## Solving for pressure at a prescribed volume per atom of GaAs (zinc blende)

We seek the pressure that brings the volume per atom of GaAs (zinc blende) to 22.27 Å³, within 0.10 Å³, using r2SCAN calculations in GPAW. Given: calculations can be carried out at 0, 2, 4 and 8 GPa and at no intermediate or further setting.

First run, at 0 GPa: 22.90 Å³.

The value so far is too high. Since pressure lowers the volume per atom, the next setting is 2 GPa, on the side this indicates. It gives 22.32 Å³. The result lies within the tolerance around the target 22.27 Å³. The search stops after two runs.